The aim of this search is to find the share of Ni replaced by Fe at which the net spin moment per atom of NiIBr (single layer) reaches 1.34 μB, within 0.03 μB. The question is answered with PBEsol calculations in VASP 6.6.1. The calculations are possible at the settings 0, 25, 50, 75 and 100 % and at no others.

The first calculation, at 50 %, gives 1.00 μB.

Because the result is too low and a single run cannot reveal the direction to take, a further calculation follows at 25 %. It gives 0.83 μB.

A linear estimate from the last two points puts the target at roughly 100 %. The next run is therefore made at 100 %, the nearest available setting, and gives 1.33 μB.

This is close enough to the target to end the search, which took three runs in total.